We seek, among 13 crystals that contain nickel, a crystal whose longitudinal speed of sound equals 5.0 km/s to within 0.1 km/s, calculating the longitudinal speed of sound of each candidate in turn with UPET 0.3.1 using PET-OMat-S.

Previous calculations have established the volume per atom for each candidate, and the table that follows gathers these results.

```
candidate    structure  volume per atom (Å³)
V4Ni4Si3Sn       P-43m                  14.5
In2Ni3Cu3         Pmm2                  13.6
CoNiSn2           Pnnm                  17.3
Ti4CoNiCu2      P2_1/m                  13.9
NiAu5Sn6           R-3                  22.7
Al3Ni2Rh        P4/mmm                  12.6
CoNiB2            Amm2                   7.9
NiPd            P4/mmm                  13.2
FeNi3PdPt3       P-4m2                  13.4
YNiIr             Imma                  16.7
Fe3NiSb3As5         Pm                  17.6
Ta4Co7Ni          C2/m                  12.7
Al2Ni3Pt3         Fmmm                  13.3
```

Since earlier results for crystals that contain nickel show that those with a larger volume per atom mostly have a lower longitudinal speed of sound, the volume per atom of each candidate offered a guide to where its longitudinal speed of sound would lie.

The first candidate is FeNi3PdPt3, whose longitudinal speed of sound comes out as 4.5 km/s. Too low a result leads next to Al3Ni2Rh, whose volume per atom of 12.6 Å³ is smaller, and the calculation gives 6.4 km/s. As the result exceeds the target, the search turns to a crystal with a larger volume per atom, namely Al2Ni3Pt3 (13.3 Å³), and obtains 4.9 km/s. As this result meets the target within the tolerance, this crystal is the one being looked for, and the search was complete after three runs.